Matching a target effective electron mass within crystals of three elements

The task is to find, among 13 crystals of three elements, one with an effective electron mass of 0.189 mₑ to within 0.020 mₑ. I run BLYP in SIESTA for one candidate after another. I took the structures from an earlier relaxation with r2SCAN.

From earlier calculations I already have the minimum direct gap for every candidate:

```
candidate         structure  minimum direct gap (eV)
PbZrO3     cubic perovskite                    2.540
Ga3In2N5                R3m                    0.347
Al5InN6              P4/mmm                    3.488
Ca2GeO4                Pbam                    3.018
HfPbO3     cubic perovskite                    2.579
SiCO4                 P-3m1                    1.877
B2SbP                   R3m                    1.649
Ca2PbO4                Pbam                    1.800
SnSiO4                P-3m1                    1.611
YAl5N6               P4/mmm                    0.677
Mg2Zn3O5               Imm2                    1.901
Ba2Bi2O5             P2_1/c                    2.088
Al5GaN6              P4/mmm                    3.249
```

I choose the next candidate using a trend seen earlier for crystals of three elements: where the minimum direct gap is larger, the effective electron mass is mostly larger as well.

I start with Ca2PbO4, which gives 0.387 mₑ.

The result is above the target. Next is YAl5N6, with a smaller minimum direct gap of 0.677 eV, which gives 0.184 mₑ.

That matches the target of 0.189 mₑ within the tolerance, and I stop after two runs.